We wish to determine the strain along [100] under uniaxial stress for which AlGa2BAs4 (Pm) has a uniaxial stress of 0.7 GPa, allowing a tolerance of 0.1 GPa. Each trial is a calculation with GFN1-xTB, carried out in tblite 0.8.0. Only the settings -1.5, -0.75, +0.75 and +1.5 % may be used for runs. Intermediate values are not accessible.

Starting at +1.5 %, we obtain 1.2 GPa. As the value found so far is too high and more stretching needs more tensile stress, the search continues with -0.75 %. The result at this setting is -0.6 GPa. A straight line through the last two runs reaches the target at about +0.88 %. The nearest available setting is +0.75 %, which gives 0.6 GPa. This lies within the tolerance of the target, and the search ends here after three runs.